We search among 13 crystals that contain lithium for one with a shear modulus of 45 GPa within 3 GPa, computing one candidate at a time with SevenNet-l3i5 in SevenNet.

Before the search starts, we list the mean nearest-neighbour distance of each candidate from earlier calculations.

```
candidate             structure  mean nearest-neighbour distance (Å)
NaLiS2                 P6_3/mmc                                 2.50
LiSiBSe4                    I-4                                 2.20
NaLi2F3                    Immm                                 2.06
LiTi2SbS6                    R3                                 2.45
Na2LiGa3Se3S3              P31c                                 2.61
LiMg2Au                    R-3m                                 2.75
Li2TaNbGe2O10            P2_1/m                                 1.82
Li2TaNbSe6                   R3                                 2.53
Li2LuInO4                 I-4m2                                 2.20
Li2VSe2                   P-4m2                                 2.55
LiPbBr3        cubic perovskite                                 3.21
LiNbO3                     R-3c                                 2.01
LiTaO3                      R3c                                 1.96
```

Among crystals that contain lithium, a larger mean nearest-neighbour distance has mostly gone together with a lower shear modulus in earlier results, and the search makes use of this.

1. Candidate one is LiSiBSe4, which yields 17 GPa.
2. This is too low, so we take a crystal with a smaller mean nearest-neighbour distance next: Li2TaNbGe2O10, whose mean nearest-neighbour distance is 1.82 Å. It gives 45 GPa.

The value meets the target of 45 GPa within the tolerance, so this crystal is the one we want.